The search covers 13 crystals of space group Fm-3m that contain oxygen and seeks a lattice parameter a of 8.4894 Å, within 0.0700 Å, using PET-OMat-S+D3(BJ) in UPET 0.3.1 for one candidate after another.

The following table lists the mean atomic mass of each candidate, which is already known.

| candidate | mean atomic mass (u) |
|---|---|
| Ba2YNbO6 | 55 |
| SrCaTi2O6 | 32 |
| LuYAl2O6 | 41 |
| Sr2CdWO6 | 57 |
| Ba6GeO8 | 68 |
| Ba2ScNbO6 | 51 |
| Sr2MgWO6 | 48 |
| Ba2CaTeO6 | 54 |
| Ca6GeO8 | 29 |
| Sr2NbGaO6 | 43 |
| Sr2ZnWO6 | 52 |
| Ba2BiSbO6 | 70 |
| Sr2ZrTiO6 | 41 |

The search relies on a trend from earlier results for crystals of space group Fm-3m that contain oxygen: where the mean atomic mass is higher, the lattice parameter a is mostly larger as well. The first result, for LuYAl2O6, is 7.3407 Å. Too low. A candidate with a higher mean atomic mass follows, namely Ba2YNbO6 at 55 u, and yields 8.4959 Å. This matches the target of 8.4894 Å, and the search ends after two runs.